Calculations with SevenNet-l3i5 in SevenNet, carried out for one candidate at a time, are used to find which of 13 crystals that contain vanadium has a longitudinal speed of sound of 5.219 km/s within 0.080 km/s. The candidates and their previously known mean atomic mass are as follows.

```
candidate      structure  mean atomic mass (u)
ZrHfTi2VN5          Imm2                 48.64
Hf2Ti2VN5           Imm2                 57.37
Li2NbVO6             R-3                 25.37
VFeNi3Pd3          P-4m2                 75.27
ZrHfNb2VN5          Imm2                 57.65
HfTiVN3            P-3m1                 53.22
Ta3VC4              Cmmm                 80.23
HfV2MoN4            P2/m                 54.04
Nb3V3As2             R32                 72.67
VRuSi       half-Heusler                 60.03
V6AlP               Pm-3                 45.45
VFeSb       half-Heusler                 76.18
Ta5VN6             P-62m                 86.64
```

Among crystals that contain vanadium, a higher mean atomic mass has in earlier results mostly gone together with a lower longitudinal speed of sound, and the selection follows this relation.

For the first candidate, V6AlP, the calculation gives 6.452 km/s. A result above the target calls for a crystal with a higher mean atomic mass. The next candidate, VFeNi3Pd3 (75.27 u), gives 4.978 km/s. A straight line through the last two results places the target at a mean atomic mass of about 70.39 u. Of the remaining candidates, Nb3V3As2 comes closest (72.67 u) and gives 6.399 km/s. The search ended without a match. The results so far and the rule that guided the search place the wanted crystal at a mean atomic mass between 72.67 u and 75.27 u, but none of the untried candidates lies in that range. The closest result was that of VFeNi3Pd3, at 4.978 km/s.